Search over biaxial strain in the (100) plane for a target density in NbTe4 (P4/mcc)

Goal: find the biaxial strain in the (100) plane at which the density of NbTe4 (P4/mcc) reaches 6.603 g/cm³, within 0.020 g/cm³. We run r2SCAN calculations in VASP. We can run the calculations only at -1.5, -0.75, 0, +0.75 and +1.5 %.

Starting point 0 %. Result: 6.631 g/cm³. We know that stretching a crystal usually lowers its density. With the value too high, the next setting is +1.5 %, and it returns 6.469 g/cm³. The target lies between the results at 0 % and +1.5 %, so we run next at +0.75 %, between them. It gives 6.552 g/cm³. The target of 6.603 g/cm³ lies between the results for 0 % and +0.75 %, which are neighbouring settings, but neither result falls within the tolerance. The closest is 0 %, with 6.631 g/cm³. A straight line between the two results reaches the target at about +0.27 %. The search ends without a match.